For MgSnO2 (P2_1/m), we search for the biaxial strain in the (001) plane that yields a band gap of 3.199 eV within 0.007 eV, running PBE0@PBE calculations in GPAW 26.7.0. The crystal structures rest on a relaxation with PBEsol, carried out before the present calculations. We restrict the runs to -1.5, -1, -0.5 and 0 %, and no intermediate settings are computed.

We begin at 0 % and obtain 3.282 eV.

With the first run at the edge of the range and its value too high, every remaining candidate lies on one side. The search turns to -0.5 % and obtains 3.249 eV.

The last step goes the right way but not far enough, so the next run moves further, to -1 %, and gives 3.214 eV.

A further step in the same direction, to -1.5 %, follows and gives 3.180 eV.

No available setting meets the target. The target of 3.199 eV lies between the results for -1.5 % and -1 %, which are neighbours, and -1 % comes closest with 3.214 eV. Linear interpolation between them places the target near -1.22 %.